# SnO2 (rutile): setting the volume per atom by strain along [001] under uniaxial stress

The question is which strain along [001] under uniaxial stress brings the volume per atom of SnO2 (rutile) to 11.86 Å³, within 0.01 Å³. Calculations with rigid-ion Morse in LAMMPS answer it. The set of possible settings is limited to -2, -1, 0, +1 and +2 %.

At +1 %, the first result is 12.02 Å³. So far the result is too high. Since stretching a crystal usually gives it more volume, the next setting is 0 %. It gave 11.97 Å³. The linear estimate from the last two runs is about −2.2 %. The closest setting on offer is −2 %. The result is 11.85 Å³. The result lies within the tolerance. No further runs are needed.